Which of 13 crystals that contain lead has a minimum direct gap of 1.277 eV, within 0.100 eV? The minimum direct gap is calculated for one candidate at a time with SCAN in VASP. All structures used here were relaxed beforehand with r2SCAN.

The table below lists the known mean atomic mass of every candidate.

\begin{tabular}{lrr}
\hline
candidate & structure & mean atomic mass (u) \\
\hline
ZrHfPb2O6 & Fm-3m & 78 \\
Pb2TeS & R-3m & 144 \\
BaSrZrPbO6 & F-43m & 62 \\
HfTiPb2O6 & P4/mmm & 74 \\
ZrTiSnPbO6 & Imm2 & 56 \\
MgPbSe2 & R-3m & 97 \\
PbSe & rock salt & 143 \\
SiPb6O8 & F-43m & 93 \\
Ti2SnPb3O9 & Cm & 65 \\
ZnPbSeS & P6\_3mc & 96 \\
Nb2SnPb3O9 & Cm & 71 \\
MgSn2Pb3Se6 & P3m1 & 113 \\
TiPbSO2 & P4/mmm & 64 \\
\hline
\end{tabular}

In crystals that contain lead, as earlier results show, those with a higher mean atomic mass mostly have a smaller minimum direct gap. The search is directed accordingly. A first calculation for ZnPbSeS yields 1.635 eV. This is too high, so a crystal with a higher mean atomic mass comes next: MgSn2Pb3Se6, whose mean atomic mass is 113 u. It gives 0.270 eV. A straight line through the last two results puts the target at a mean atomic mass of about 100 u. Of the crystals left, MgPbSe2 comes nearest, with 97 u, and gives 1.346 eV. This crystal matches the target of 1.277 eV within the tolerance and is the one that was looked for.